Calculations with PET-OMat-S, performed in UPET 0.3.1, are used to find the biaxial strain in the (11-20) plane that brings the volume per atom of Pt4GeTe5 (R-3m) to 22.30 Å³ within 0.05 Å³. The settings accessible to the calculations are restricted to -2.4, -1.2, 0, +1.2 and +2.4 %.

A first run at 0 % gives 22.54 Å³.
The last value was found to be too high. This points to the side of -2.4 %, because stretching a crystal usually gives it more volume, and a value of 22.02 Å³ was obtained with that setting.
Assuming a linear dependence between the last two points, the target would be reached at about -1.1 %. At -1.2 %, the nearest setting available, 22.28 Å³ is obtained.
The result therefore agrees with the target of 22.30 Å³ within the tolerance, so no further runs were made. In total, three runs were required.